At which biaxial strain in the (001) plane does the mean nearest-neighbour distance of Sr2HfSnO6 (C2/m) reach 2.157 Å, within 0.001 Å? I answer this question with calculations using AM05 in VASP. Calculations are available only at the following settings: -1, 0, +1 and +2 %.

At 0 %, the starting point, the result is 2.151 Å. It is known that stretching a crystal usually moves its atoms apart. With the current value too low, this points me towards +2 %, where the result is 2.165 Å. On a linear estimate from the last two runs, the target lies at about +0.9 %. The next run was therefore at +1 %, which is as close as the settings allow, and it gives 2.158 Å. This lies within the tolerance of the target, so I end the search here, after three runs.